Search over biaxial strain in the (0001) plane for a chosen mean nearest-neighbour distance of LuY2ScO6 (P3m1)

We want the biaxial strain in the (0001) plane at which LuY2ScO6 (P3m1) has a mean nearest-neighbour distance of 2.2322 Å, to within 0.0008 Å. To find it we run SevenNet-0 in SevenNet 0.13.0 at several settings. Runs are possible only at -0.75, 0, +0.75 and +1.5 %.

A first calculation at +0.75 % yields 2.2272 Å. The value so far is too low. Since stretching a crystal usually moves its atoms apart, the next setting to try is +1.5 %, which gives 2.2323 Å. This is within the tolerance, and the search is complete after two runs.